AlIn3As2P2 (Pmm2): setting the volume per atom by biaxial strain in the (001) plane

This section looks for the biaxial strain in the (001) plane that brings the volume per atom of AlIn3As2P2 (Pmm2) to 27.12 Å³ within 0.08 Å³. Each run is a PBE calculation in VASP. You can pick from -3, -1.5, 0, +1.5 and +3 %, and no other settings are possible for the runs.

The first setting is 0 %, which gives 26.36 Å³. The result so far is too low. Since stretching a crystal usually gives it more volume, the next run uses +1.5 %, which gives 26.73 Å³.

A straight line through the last two runs reaches the target at about +3.1 %. The nearest setting available is +3 %, which gives 27.07 Å³. This value is close enough to the target, and we stop after three runs.